The task is to find the biaxial strain in the (010) plane that brings the strain normal to the plane of Zn3PbTe2Se2 (Cm) to -1.54 %, within 0.20 %. Each run is a SevenNet-l3i5+D3(BJ) calculation in SevenNet. Only the settings -2.4, -1.2, +1.2 and +2.4 % are open to us.

The starting point is -2.4 %. There the value is 2.46 %. At this point the value is too high. A known fact helps here: a crystal that is stretched in a plane usually gets thinner across it. It points the search toward +1.2 %. The value for +1.2 % is -1.07 %. The last step helped but fell short. Going on to +2.4 % gives -2.03 %. No available setting meets the target of -1.54 %. The neighbours +1.2 % and +2.4 % bracket it. Both results miss by more than the tolerance. The nearer one is +1.2 %, at -1.07 %. Between the two, a straight line crosses the target near +1.8 %.